# Search over biaxial strain in the (110) plane for a prescribed minimum optical phonon frequency of Mg2AgPd (P4/mmm)

The question is at which biaxial strain in the (110) plane the minimum optical phonon frequency of Mg2AgPd (P4/mmm) equals 76 cm⁻¹, to within 1 cm⁻¹. It is answered by PBE calculations carried out in VASP. Runs are available only at the following settings: 0, +1.2, +2.4 and +3.6 %.

The initial calculation at 0 % yields 94 cm⁻¹. Run 1 was made at an extreme setting, and its result was too high. The search therefore continues on one side only, with +2.4 %. Result: 82 cm⁻¹. From a linear estimate the target lies at about +3.6 %. At +3.6 %, the nearest available setting, the value is 75 cm⁻¹. The result agrees with the target of 76 cm⁻¹ within the tolerance. The search is complete after three runs.

All runs described above are listed below in order of execution.

| strain (%) | min. optical phonon at Γ (cm⁻¹) |
|---|---|
| 0 | 94 |
| 2.4 | 82 |
| 3.6 | 75 |